Search of point defects in crystals that contain aluminium by maximum gap near the Fermi level

The candidates are 9 point defects in crystals that contain aluminium. The goal is a maximum gap near the Fermi level of 3.8 eV, within 0.1 eV. We calculate the maximum gap near the Fermi level of one candidate after another, with PBEsol in the unnamed plane-wave code.

We already have the distance to the site's neighbours of each candidate from earlier calculations. They are listed below.

```
candidate  crystal structure                      defect  mean distance to neighbours (Å)
Al2O3                   R-3c  As-doped, cell of 40 atoms                             2.09
AlN                 wurtzite  Ge-doped, cell of 48 atoms                             2.28
Sc2AlGaN4                I-4  In-doped, cell of 32 atoms                             2.14
LaAlO3                  R-3c  Er-doped, cell of 40 atoms                             2.64
AlP              zinc blende  Sb-doped, cell of 54 atoms                             2.56
AlSb             zinc blende  Pb-doped, cell of 54 atoms                             2.91
AlGaInSb3                 Cm  Ge-doped, cell of 36 atoms                             2.54
AlAs             zinc blende  Sn-doped, cell of 54 atoms                             2.62
AlCuS2                 I-42d  Ge-doped, cell of 32 atoms                             2.41
```

Among point defects in crystals that contain aluminium, earlier results link distance to the site's neighbours and maximum gap near the Fermi level. A larger distance to the site's neighbours mostly means a smaller maximum gap near the Fermi level. We pick candidates on that basis.

The calculation for Pb-doped AlSb comes first. It gives a maximum gap near the Fermi level of 0.2 eV.

Below the target. The next candidate, In-doped Sc2AlGaN4, has a smaller distance to the site's neighbours of 2.14 Å. It gives 2.7 eV.

Too low. Next is As-doped Al2O3, whose distance to the site's neighbours is smaller (2.09 Å). The result is 3.8 eV.

The result meets 3.8 eV. This is the crystal we sought, found after three runs.